## Setting the volume per atom of Cu2HgI4 (I-42m) by varying the strain along [110] under uniaxial stress

At which strain along [110] under uniaxial stress does the volume per atom of Cu2HgI4 (I-42m) reach 33.8 Å³, within 0.1 Å³? Calculations with GFN1-xTB in tblite answer this. Runs can only be done at -2.4, -1.2, 0, +1.2 and +2.4 %. Nothing in between is available.

The first run, at +2.4 %, gives 34.0 Å³. So far the result is too high. It is known that stretching a crystal usually gives it more volume. This points to +1.2 % as the next setting, and it gives 33.7 Å³. This meets the tolerance, which ends the search after two runs. An exact value of 33.8 Å³ would lie at about +1.60 %, by interpolation between runs.